Calculations with GLLB-SC in GPAW 26.7.0 were made for one candidate after another, to find among 14 crystals that contain chlorine one with an effective electron mass of 0.719 mₑ within 0.040 mₑ. The crystal structures had been relaxed beforehand with r2SCAN.

The minimum direct gap of each candidate was known from earlier calculations and is listed in the table below.

```
candidate                   minimum direct gap (eV)
CsTlCl3 (Fm-3m)                               2.238
Cs2SnCl6 (Fm-3m)                              5.090
CaCl2 (rutile)                                9.575
Mg2NCl (R-3m)                                 4.915
RbPbCl3 (cubic perovskite)                    3.513
CsPbBrCl2 (P4/mmm)                            3.095
CuCl (zinc blende)                            2.537
Cu4I3Cl (P-43m)                               2.402
Li5PS4Cl2 (Amm2)                              4.819
PbBrCl (Cmmm)                                 4.712
PbCl2 (rutile)                                5.231
AuCl (I4_1/amd)                               3.154
GeClF (P4/nmm)                                4.751
CsCu2Cl3 (Cmcm)                               4.628
```

Among crystals that contain chlorine, a larger minimum direct gap had mostly gone with a larger effective electron mass in earlier results, and the candidates were chosen accordingly.

The first candidate was Mg2NCl, with an effective electron mass of 0.300 mₑ. This was too low, so a crystal with a larger minimum direct gap came next: PbCl2, with 5.231 eV. It gave 0.697 mₑ. The result matched the target of 0.719 mₑ within the tolerance, so this crystal was the one sought.